Problem: 10 crystals that contain lanthanum are candidates for a band gap of 4.619 eV, within 0.200 eV. We calculate them one by one with rev-vdW-DF2 in VASP. Structures: relaxed with PBE before the calculations reported here. The table below lists the mean atomic mass of each candidate, known in advance.

| candidate | structure | mean atomic mass (u) |
|---|---|---|
| LaS | rock salt | 85.48 |
| NaLaSn2O6 | I-42m | 49.53 |
| RbKLa2Te4 | C2/m | 114.10 |
| LaYAl2O6 | R32 | 37.78 |
| La10Si3Ge3 | P-62m | 105.70 |
| RbKLa2S4 | C2/m | 66.33 |
| RbKLa2Se4 | C2/m | 89.78 |
| LaLuY2O6 | P3m1 | 58.77 |
| LaYO3 | P-3m1 | 55.16 |
| NaLaHf2O6 | I-42m | 61.49 |

Earlier results for crystals that contain lanthanum show mean atomic mass and band gap mostly moving in opposite directions: a higher mean atomic mass, a smaller band gap. The next candidate is chosen accordingly. The first candidate is NaLaSn2O6, with a band gap of 1.691 eV. To bring the value up, we choose a lower mean atomic mass. LaYAl2O6 has 37.78 u and gives 4.513 eV. The search ends here: this crystal is the one sought, after two runs.